Matching the lattice parameter a of In2AuSn2 (I4mm) to a target value through the share of Sn replaced by Ag

The share of Sn replaced by Ag at which the lattice parameter a of In2AuSn2 (I4mm) reaches 4.723 Å, within 0.010 Å, is sought by calculations with PBEsol in VASP. No settings other than 0, 25, 50 and 75 % were considered in the runs.

The first calculation, at 75 %, results in 4.428 Å.

Since the value at the extreme setting was already too low, the search is limited to the settings on one side. 25 % is tried next and gives 4.613 Å.

Since the last step fell short, the setting is moved further in the same direction, to 0 %. This yields 4.722 Å.

This result lies within the tolerance, so no further runs are made.